# Finding the pressure at which ZnO (wurtzite) reaches a target band gap

Our aim is to find the pressure at which ZnO (wurtzite) has a band gap of 1.271 eV, within 0.005 eV. To this end we carry out a series of r2SCAN calculations in VASP 6.6.1. The starting point for these calculations was a set of structures already relaxed with PBEsol. The only settings at which we can run the calculation are 0, 4, 8 and 12 GPa.

Starting at 8 GPa, we obtain 1.310 eV.

This is too high, and a single run does not tell us which way to move, so we make a second run at 12 GPa. It gives 1.341 eV.

The straight line through the two most recent runs crosses the target at about 3.0 GPa. Taking the closest available setting, 4 GPa, we find 1.274 eV.

The target is met at 4 GPa with 1.274 eV, and the search has taken three runs.